Target: a Young's modulus of 37.09 GPa within 4.00 GPa, among 10 crystals that contain magnesium. Each candidate is calculated in turn with PBEsol in VASP 6.6.1.

Values of volume per atom for the candidates, taken from earlier calculations:

```
candidate          volume per atom (Å³)
Mg3SbAs (Cmme)                     25.9
MgZn3S4 (P-43m)                    20.0
La2MgSiO6 (R-3)                    10.9
BaMg2 (P6_3/mmc)                   32.4
MgF2 (rutile)                      10.9
Mg3PbS4 (Pm-3m)                    20.0
K2MgH2F2 (I4/mmm)                  15.4
Mg2TeSe (I-42d)                    29.5
MgCdS2 (R3m)                       23.6
Mg3TeSe2 (P-3m1)                   22.0
```

For crystals that contain magnesium, earlier results link a larger volume per atom mostly to a lower Young's modulus. The search uses this to choose candidates.

Starting with MgCdS2 gives 48.17 GPa. Too high, hence a larger volume per atom. Mg3SbAs, at 25.9 Å³, gives 61.86 GPa. With Mg3SbAs, the result moves away from the target despite its volume per atom. The search proceeds. Since the value is too high, the search moves to a larger volume per atom: Mg2TeSe (29.5 Å³), giving 35.86 GPa. With the result inside the tolerance of the target, this crystal is the one sought. The search took three runs.